### Zr3HfO8 (P1): choosing the biaxial strain in the (001) plane to obtain a given volume per atom

The question is at which biaxial strain in the (001) plane the volume per atom of Zr3HfO8 (P1) reaches 11.386 Å³, to within 0.030 Å³. Calculations with VASP 6.6.1 at the PBE level are used to answer it. Calculations are, however, available only at -4.5, -3, -1.5 and 0 %, so the answer must be drawn from these settings alone.

The first run, at 0 %, gives 11.941 Å³. It is known that stretching a crystal usually gives it more volume. As the result obtained so far is too high, the search moves accordingly to −1.5 %, where the value is 11.755 Å³. Taking the last two results to lie on a straight line gives an estimate of about −4.5 %, and the run is made at the nearest available setting, −4.5 %. It gives 11.369 Å³. The target of 11.386 Å³ is thereby met to within the tolerance, and the search stops here.